**The pressure that gives BaCaSeO (P4/mmm) a chosen minimum direct gap**

Runs with PBE in SIESTA 5.4.2 determine the pressure at which BaCaSeO (P4/mmm) has a minimum direct gap of 1.66 eV, within 0.01 eV. Only the settings 0, 1.5, 3 and 4.5 GPa are available for this search.

The first run, at 1.5 GPa, gives 1.68 eV. The value is too high, and a single run gives no direction, so the next run uses 4.5 GPa. It yields 1.61 eV. By a linear estimate from the last two runs, the target lies at about 2.4 GPa. At the nearest setting, 3 GPa, the result is 1.66 eV. With this result inside the tolerance, the search concludes after three runs.